**Te (P3_121): the strain along [1-100] under uniaxial stress that gives a wanted volume per atom**

At which strain along [1-100] under uniaxial stress does the volume per atom of Te (P3_121) reach 31.644 Å³, within 0.030 Å³? Calculations with PBE+D3(BJ) in ABINIT answer this. The calculations are limited to -2, -1, 0, +1 and +2 %.

The first run, at 0 %, gives 31.915 Å³. So far the result is too high, and stretching a crystal usually gives it more volume. The search therefore moves to -2 %, with 31.641 Å³. This lies close enough to the target of 31.644 Å³, and the search is complete after two runs. Exactly 31.644 Å³ would follow at roughly -1.98 %, interpolated between runs.